# Finding the right pressure for the density of states near the Fermi level of Sr2CuI2Cl4 (I4/mmm)

This search looks for the pressure that gives Sr2CuI2Cl4 (I4/mmm) a density of states near the Fermi level of 0.48 states/eV per atom, within 0.01 states/eV per atom. Each run is a calculation with r2SCAN in the unnamed plane-wave code. Runs were possible at a fixed set of values, namely 0, 1.5, 3 and 4.5 GPa.

We start at 1.5 GPa. The result is 0.29 states/eV per atom. Too low, then. One point alone does not reveal the direction, so the next run is at 0 GPa. It returns 0.47 states/eV per atom. This meets the target closely enough, and the search ends.